## Finding the share of Te replaced by S that gives PtTeSe (P3m1) the wanted volume per atom

So here's the problem: for PtTeSe (P3m1), what share of Te replaced by S gives a volume per atom of 20.53 Å³, to within 0.20 Å³? We'll work it out with PBE+D3(BJ) calculations in VASP 6.6.1. Runs exist for 0, 25, 50, 75 and 100 %. Those are the only settings we can pick from.

At 0 %, the first calculation comes out at 21.77 Å³. So the opening run was at the edge of the range, and it gave too high a value. There is no room to go further out, which means every remaining candidate is on one side. We take 50 % next and get 20.43 Å³. That meets the target of 20.53 Å³ within the tolerance. The search took two runs in total. An interpolation between the runs puts an exact 20.53 Å³ at roughly 46.3 %.